Our aim is a minimum optical phonon frequency of 40.39 cm⁻¹ for YCuO2 (P6_3/mmc), within 0.60 cm⁻¹, by choosing the strain along [0001] under uniaxial stress. We find the right setting through r2SCAN+D3(BJ)-ATM calculations done with the unnamed plane-wave code. We are restricted here to a fixed set of settings, namely -1.6, -0.8, 0, +0.8 and +1.6 %.

We start with -0.8 % and obtain 33.87 cm⁻¹. The result falls short of the target, and we do not yet know which way to go. So we try 0 %, where the value is 37.15 cm⁻¹.

A straight line through the last two runs reaches the target at about +0.79 %. The nearest setting available is +0.8 %, which gives 40.08 cm⁻¹. Since this falls within the tolerance, the search ends after three runs.